To identify which of 13 crystals of space group Cmc2_1 has a transverse speed of sound of 3.670 km/s within 0.100 km/s, we calculate the candidates one at a time with PET-OMat-S in UPET.

The following table gives the mean atomic mass of each candidate, available before the search.

```
candidate	mean atomic mass (u)
Zr2TaCo2Si3	71
Li2La2GaSi2	60
MgCdHgO3	64
Al3As2P	44
Pd4Si3Ge	73
ScZr2HfN	84
Ag2GeTe3	112
Li2La2Si2Sn	67
Pd3PtSi4	78
Al2InN3	35
Al3P2N	26
Na6ZnSe2S2	39
Al2InAs3	66
```

Earlier results for crystals of space group Cmc2_1 show that those with a higher mean atomic mass mostly have a lower transverse speed of sound, and this trend guides the choice among the candidates.

The search begins with Li2La2Si2Sn, which yields 2.751 km/s. This is too low, so we turn to a crystal with a lower mean atomic mass: Al3As2P, with 44 u, gives 3.629 km/s. This crystal therefore matches the target of 3.670 km/s, and the search stops after two runs.